**Which share of V replaced by Sb gives VRh3 (Cu3Au type) the volume per atom I wanted**

At what share of V replaced by Sb does VRh3 (Cu3Au type) reach a volume per atom of 15.134 Å³, within 0.080 Å³? I worked it out with r2SCAN calculations in VASP 6.6.1. For this I'm restricted to runs at 0, 25, 50, 75 and 100 %.

My first run was at 25 %, which gives 13.900 Å³. The value is below the target, and with a single point I can't tell the direction, so I tried 75 % next, which gives 14.741 Å³. Fitting a straight line to the last two points puts the target near 98 %, so I ran the closest available setting, 100 %, and got 15.159 Å³. That falls inside the tolerance, and the search took three runs in total.